# Finding a crystal with a required density among crystals that contain aluminium

The task is to find, among 12 crystals that contain aluminium, a crystal whose density is 4.77 g/cm³, allowing a deviation of 0.10 g/cm³. We calculate the candidates one after another with LDA in GPAW.

The table below gives the mean atomic mass of each candidate, which is known in advance.

```
candidate             mean atomic mass (u)
Al3Ga5Te8 (P3m1)                     90.65
AlSbAsP (R3m)                        63.66
Al2Ge2O5 (P-3m1)                     31.02
Al2NiRu (Heusler)                    53.43
Al2GaPN2 (P3m1)                      30.45
Al2Ir (antifluorite)                 82.06
Al2InB3N6 (P31m)                     23.77
Al4As3P (P3m1)                       45.46
AlAs (Pa-3)                          50.95
Al5BSb6 (P3m1)                       73.02
Al2SbP (R-3m)                        51.67
Al2BAs3 (Imm2)                       48.26
```

Within crystals that contain aluminium, earlier results show that the density is mostly higher when the mean atomic mass is higher. This observation guides the choice that follows.

For the first run we choose Al3Ga5Te8, and obtain 5.19 g/cm³. We are above the target, so we look for a lower mean atomic mass. The choice falls on Al2Ir, with 82.06 u, which gives 8.35 g/cm³. The result for Al2Ir has moved away from the target, contrary to the rule of thumb. This shows that the mean atomic mass is not the only factor that matters. Since the value is too high, the next candidate should have a lower mean atomic mass. We take Al2Ge2O5 (31.02 u) and find 4.81 g/cm³. Since the value lies within the tolerance, this is the crystal we set out to find. In total the search required three runs.